**Shear strain between [0001] and [11-20] as a means to set the maximum zone-centre phonon frequency without LO shift of Y2O3 (P-3m1)**

This search seeks the shear strain between [0001] and [11-20] at which the maximum zone-centre phonon frequency without LO shift of Y2O3 (P-3m1) equals 524.1 cm⁻¹ within 0.8 cm⁻¹, computed with r2SCAN+D3(BJ) in the unnamed code. Calculations are available only at 0, +1.8, +3.6 and +5.4 %.

The first run, at 0 %, gives 509.0 cm⁻¹.

An end setting was tried first, and its result fell below the target. Settings on one side are left, so +3.6 % is run next, yielding 518.5 cm⁻¹.

A linear estimate from the last two runs points to about +5.7 %. We run the nearest setting, +5.4 %, and obtain 524.3 cm⁻¹.

The target is reached at +5.4 %, with 524.3 cm⁻¹.